The search looks among 10 crystals of space group I2_12_12_1 for one with a Debye temperature of 272 K, within 8 K. Each candidate is calculated in turn with MACE-MPA-0 in MACE 0.3.16.

Each candidate's mean atomic mass is known beforehand, as listed below.

| candidate | mean atomic mass (u) |
|---|---|
| MgSiAsP | 40 |
| AlAgSeS | 61 |
| ZnSiSbAs | 73 |
| MgZnGeO4 | 32 |
| MgGeAsP | 51 |
| AlBSbP | 48 |
| GaAuAsCl | 94 |
| ZnSiSbP | 62 |
| ZrHfSiN4 | 51 |
| InBAsP | 58 |

In crystals of space group I2_12_12_1, the mean atomic mass and the Debye temperature mostly move in opposite directions, as earlier results show. Those with a higher mean atomic mass thus tend to have a lower Debye temperature. This guided the search.

1. The search begins with AlBSbP, which gives 338 K.
2. The result is too high. The next crystal, AlAgSeS, has a higher mean atomic mass of 61 u. It yields 225 K.
3. The last two results define a straight line. It reaches the target near a mean atomic mass of 56 u. InBAsP, with 58 u, is closest. It yields 267 K.

The crystal meets the condition. The search took three runs.